Calculations with PBEsol in VASP 6.6.1 were used to find at which biaxial strain in the (010) plane the volume per atom of WMoAs2P2 (Cm) came to 15.99 Å³, within 0.02 Å³. Calculations could be carried out only at 0, +0.75, +1.5 and +2.25 %.

Starting at +1.5 %, the calculation returned 15.84 Å³. It was known that stretching a crystal usually gives it more volume. As the value was too low, +2.25 % was chosen next, and it gave 16.00 Å³. This lay within the tolerance, and no further settings were tried. Interpolating between the runs, exactly 15.99 Å³ would have been reached at about +2.203 %.